Finding the pressure that gives SrTi2SnO6 (P4/mmm) a chosen mean nearest-neighbour distance

We want to find the pressure at which the mean nearest-neighbour distance of SrTi2SnO6 (P4/mmm) reaches 2.1130 Å, within 0.0008 Å. To answer this, we run AM05 calculations in VASP 6.6.1. For this question, results are available only for 0, 1.5, 3 and 4.5 GPa.

At 4.5 GPa, the first calculation yields 2.0961 Å. The result is too low. Physics helps with the next choice here: pressure usually brings the atoms closer together. Following this, we move to 1.5 GPa, which gives 2.1068 Å. A linear estimate from the last two runs points to about -0.2 GPa. The nearest setting we can use is 0 GPa, and it gives 2.1124 Å. So 0 GPa is the answer, with a value of 2.1124 Å. We needed three runs to reach it.